## Screening crystals of space group Cm for a target Debye temperature

The task is to find, among 14 crystals of space group Cm, a crystal whose Debye temperature is 178.0 K within 7.0 K. Each candidate is calculated in turn with PET-OMat-S, using UPET. From earlier calculations, the mean nearest-neighbour distance of each candidate is already known, as listed below.

```
candidate     mean nearest-neighbour distance (Å)
Ca4IBr7                                    2.9312
Cu3Sn2Sb2                                  2.7033
AlInBAs3                                   2.2683
Al3Ga3Sb4As2                               2.5619
GaIn2SbAs2                                 2.6024
Mg6Se5S                                    2.5439
Cs4Sb3AsP2                                 3.0105
CuRh                                       2.6180
ZnIn2TeSe3                                 2.5721
AlIn4As5                                   2.6146
TiSnSe2S2                                  2.4983
Ni3CuSn2Bi                                 2.5731
AlCuAg2                                    2.6331
Fe2NiPdB2                                  2.1013
```

Previous results for crystals of space group Cm suggest that a larger mean nearest-neighbour distance generally accompanies a lower Debye temperature. The choice of candidate is guided by this. Take AlIn4As5 first. Its calculated Debye temperature is 254.9 K. To bring the value down, we move to Cu3Sn2Sb2, whose mean nearest-neighbour distance of 2.7033 Å is larger. Its result is 177.4 K. With this result we have found the crystal sought, and the search ends.